Dependence of the mean nearest-neighbour distance of SiGe2Sn (R3m) on biaxial strain in the (10-10) plane

We searched for the biaxial strain in the (10-10) plane at which the mean nearest-neighbour distance of SiGe2Sn (R3m) equals 2.516 Å to within 0.001 Å. All runs used PET-OMat-S as implemented in UPET 0.3.1. No setting other than -1, -0.5, 0, +0.5 and +1 % is accessible to the calculations.

We started at -0.5 % and obtained 2.498 Å. So far the result is too low. It is known that stretching a crystal usually moves its atoms apart. The search therefore moves to +0.5 %. There the value is 2.511 Å.

A straight line through the last two runs reaches the target at about +0.88 %. The nearest available setting is +1 %, which gave 2.516 Å. This meets the tolerance. In total, the search required three runs.